This section looks at the surface energy of Ti2CN (P4/mmm). We look for the thickness of a film with (110) faces where it equals 1.946 J/m², within 0.007 J/m². All runs use MACE-MPA-0 in MACE 0.3.16. Only the following settings are possible for the runs: 4.2, 6.4, 8.5 and 10.6 Å.

The first run is at 4.2 Å. It gives 2.094 J/m². The search started at one end of the range, and the result was too high. That leaves only the settings on one side. I chose 6.4 Å for the next run. The result was 2.033 J/m². The result moved toward the target but fell short. We take a further step, to 8.5 Å, and get 1.965 J/m². The last step went the right way, but not far enough. So we go further, to 10.6 Å. This gives 1.948 J/m². This result is within the tolerance. The search took four runs in total.

Here are all the runs, from first to last.

```
thickness (Å)  surface energy (J/m²)
4.2                            2.094
6.4                            2.033
8.5                            1.965
10.6                           1.948
```